The task is to find, among 10 crystals of space group P3m1, one with a density of 7.742 g/cm³, within 0.100 g/cm³. Candidates are calculated one by one with rev-vdW-DF2 in VASP.

The mean atomic mass is known for all of them. It is listed below.

| candidate | mean atomic mass (u) |
|---|---|
| PbSnS2 | 97.5 |
| In4B2P3N3 | 51.3 |
| Ge3Sn4Pb4C5 | 98.8 |
| ZrSO | 46.4 |
| GeSn4C3 | 72.9 |
| Re4Te6SeS | 135.1 |
| W2Sn2Se7S | 99.2 |
| V2Te2SeS | 78.0 |
| W2Sn2Te5Se3 | 123.3 |
| Hg2SnTeSe2 | 134.2 |

Among crystals of space group P3m1, earlier results link the two properties. When the mean atomic mass is higher, the density is mostly higher. The choice follows this.

For In4B2P3N3, the first candidate, the calculation gives 5.331 g/cm³. The last result is too low. So a crystal with a higher mean atomic mass is next: W2Sn2Se7S, with 99.2 u. It gives 7.325 g/cm³. Too low. Next comes a crystal with a higher mean atomic mass, W2Sn2Te5Se3 (123.3 u). Result: 7.721 g/cm³. This is the crystal that was sought.